Let's find, for Co3Ni2Si10 (Immm), the share of Co replaced by Ru at which the density is 5.38 g/cm³, allowing 0.02 g/cm³ either way. The calculations are done with PBE in Quantum ESPRESSO 7.5. The runs available to us cover 0, 33.3, 66.7 and 100 %, and nothing in between.

Starting with 66.7 %, the result is 5.23 g/cm³. The result is too low. To find out which way to go, we need a second point, taken at 0 %, and it comes out at 4.92 g/cm³.

Drawing a straight line through these two points, the target falls at roughly 99 %. We go to 100 %, the closest setting we can use, and get 5.39 g/cm³. Close enough to 5.38 g/cm³, and the search ends after three runs.